For NbFeSn2O6 (Pmm2), the strain along [010] under uniaxial stress is sought at which the transverse strain equals -0.3 % to within 0.1 %. The transverse strain is calculated with rev-vdW-DF2 using VASP 6.6.1. The accessible settings are limited to -1.6, -0.8, +0.8 and +1.6 %, and the answer is therefore confined to these values.

Starting at -1.6 %, the calculation yielded 0.8 %. It is known that a crystal that is stretched in one direction usually shrinks across it. As the present value is too high, the search moved to -0.8 %, which gave 0.4 %. A straight line through the last two runs reaches the target at about +0.60 %. The nearest available setting, +0.8 %, gave -0.4 %. The result agrees with the target of -0.3 % within the tolerance, so no further runs are needed. The search took three runs.